# Finding the share of Al replaced by Si that gives AlAs (wurtzite) a set maximum gap near the Fermi level

We look for the share of Al replaced by Si that brings the maximum gap near the Fermi level of AlAs (wurtzite) to 1.697 eV, to within 0.050 eV, with PBE calculations run in GPAW. Calculations are limited to the settings 0, 4.17, 6.25 and 12.5 %.

At 6.25 %, the first result is 1.263 eV. The value falls short of the target. To find the direction, a second run is made at 4.17 %. It gives 1.271 eV. Right direction, too small a step. The next run is further on, at 0 %, and gives 1.679 eV. The result is close enough to 1.697 eV, and the search ends here.